Which pressure brings the volume per atom of BaMoO3 (cubic perovskite) to 13.072 Å³, within 0.020 Å³, was established by successive PBE calculations with SIESTA 5.4.2. Calculations are available only at 0, 2, 4 and 6 GPa, so the search is confined to these settings.

Starting at 0 GPa, the calculation gives 13.492 Å³.

It is known that pressure lowers the volume per atom. As the result so far was too high, the search continued with 4 GPa, yielding 13.203 Å³.

The straight line connecting the two latest results crosses the target at about 5.8 GPa, and the nearest available choice, 6 GPa, gives 13.069 Å³.

This lies within the tolerance, and the search ended there.